In this example we had 11 crystals that contain sulfur and wanted to find one with a band gap of 0.5 eV, within 0.1 eV. We calculated the band gap with PBE in CP2K 2026.2, one candidate at a time. Before these calculations, the crystal structures had been relaxed with r2SCAN.

We already had the mean atomic mass of all candidates, as shown in the table below.

```json
[
  {"candidate": "Cd4SnTe2S3", "structure": "I4mm", "mean atomic mass (u)": 92.0},
  {"candidate": "CdS", "structure": "rock salt", "mean atomic mass (u)": 72.2},
  {"candidate": "BaCSNCl", "structure": "P2_1/m", "mean atomic mass (u)": 46.2},
  {"candidate": "Mg3Zn2Cd3S8", "structure": "Pm", "mean atomic mass (u)": 49.8},
  {"candidate": "Mg6TeSO12", "structure": "R-3", "mean atomic mass (u)": 24.9},
  {"candidate": "Zn2CdSe2S", "structure": "P1", "mean atomic mass (u)": 72.2},
  {"candidate": "CdPbSeS", "structure": "P3m1", "mean atomic mass (u)": 107.7},
  {"candidate": "NaMgAlS3", "structure": "C2/c", "mean atomic mass (u)": 28.4},
  {"candidate": "Re3MoTe4S4", "structure": "R3m", "mean atomic mass (u)": 107.8},
  {"candidate": "HfGe3Sn2S9", "structure": "Cmmm", "mean atomic mass (u)": 61.5},
  {"candidate": "AlGaIn2S6", "structure": "P1", "mean atomic mass (u)": 51.9}
]
```

Among crystals that contain sulfur, a higher mean atomic mass had mostly gone together with a smaller band gap in earlier results. This pattern helped us decide which candidate to try.

We began with BaCSNCl and obtained a band gap of 4.1 eV.

Too high. We moved to a crystal with a higher mean atomic mass and chose Re3MoTe4S4, at 107.8 u. Its result was 0.0 eV.

We drew a straight line through the last two results. It reached the target at a mean atomic mass of about 100.3 u, so we took CdPbSeS, the closest remaining candidate at 107.7 u. It gave 0.5 eV.

The value lay within the tolerance, so this crystal was the one, and the search was complete after three runs.